The lattice parameter b of CsGaS2 (C2/c) was to be brought to 12.19 Å, within 0.05 Å, by choice of the share of Cs replaced by Rb. The runs used PBE in GPAW. Runs were possible only at the following settings: 0, 25, 50, 75 and 100 %.

A first run at 50 % gave 12.02 Å.

The result fell short of the target, but a single run gave no direction. A second run at 100 % gave 11.44 Å.

From the last two runs, a linear estimate pointed to about 35 %. At 25 %, the nearest setting available, the result was 12.20 Å.

With this the target was reached within the tolerance. The search took three runs in total.

A record of all runs, in the order in which they were performed, is given below.

| share replaced (%) | b (Å) |
|---|---|
| 50 | 12.02 |
| 100 | 11.44 |
| 25 | 12.20 |